Our question is simple to state: what biaxial strain in the (0001) plane brings the density of states near the Fermi level of Ti3Ir3Si2Ge (P-6) to 0.693 states/eV per atom, to within 0.010 states/eV per atom? Calculations with PBEsol in VASP 6.6.1 will tell us. Runs are available at -2, -1, 0, +1 and +2 % and at no other settings.

A first calculation at 0 % yields 0.712 states/eV per atom.

The value is above the target, but a single run does not show the direction. A second run at +1 % gives 0.800 states/eV per atom.

The last step went the wrong way, so we go to the other side, to -1 %. This gives 0.659 states/eV per atom.

No setting reaches the target within the tolerance. The target of 0.693 states/eV per atom lies between the results for the neighbouring settings -1 % and 0 %, but neither result is close enough. The closest is 0 %, with 0.712 states/eV per atom. A straight line between the two results reaches the target at about -0.4 %.

Below is the full list of runs from the steps above, kept in the order in which they were made.

| strain (%) | DOS within 0.2 eV of the Fermi level (states/eV per atom) |
|---|---|
| 0 | 0.712 |
| 1 | 0.800 |
| -1 | 0.659 |